# Screening crystals that contain indium for a target formation energy

Sought among 11 crystals that contain indium: a formation energy of -0.90 eV/atom, within 0.07 eV/atom. Candidates are calculated one at a time with PBEsol in VASP. Earlier calculations give the mean nearest-neighbour distance of each candidate:

```
candidate	mean nearest-neighbour distance (Å)
In4N3F3 (C2)	2.16
InBiO3 (Cm)	2.10
MgIn2GeO6 (R3)	1.97
AlIn2PN2 (I-4m2)	2.13
In2CuPS2 (I-4m2)	2.41
In5SbAs4 (Cm)	2.65
GaIn6SbAs6 (R3m)	2.61
Al2In2SbP3 (Cmm2)	2.47
Al2GaInSb4 (R3m)	2.68
RbKLiInCl6 (F-43m)	2.72
La2ScInO6 (P2_1/c)	2.16
```

Among crystals that contain indium, those with a larger mean nearest-neighbour distance have mostly had a higher formation energy in earlier results, which guides the search.

Candidate 1 is In2CuPS2, with a formation energy of -0.39 eV/atom. The result is too high, which points to a smaller mean nearest-neighbour distance. The next candidate is therefore In4N3F3, with a mean nearest-neighbour distance of 2.16 Å, and it gives -0.92 eV/atom. Match found after two runs: this crystal meets -0.90 eV/atom within tolerance.